Here is how I looked for the pressure that brings the mean nearest-neighbour distance of SiC (wurtzite) to 1.8799 Å, within 0.0020 Å. All runs used optB88-vdW in SIESTA 5.4.2. For the setting itself, the options are limited to 0, 5, 10 and 15 GPa.

The run at 0 GPa came first, with 1.9076 Å. With the current value too high, and given that pressure usually brings the atoms closer together, the sensible next step was 5 GPa. It produced 1.8928 Å. Going by a straight line through the last two points, about 9.4 GPa should hit the target. The nearest setting, 10 GPa, gave 1.8786 Å. That was close enough, so the search ended after three runs.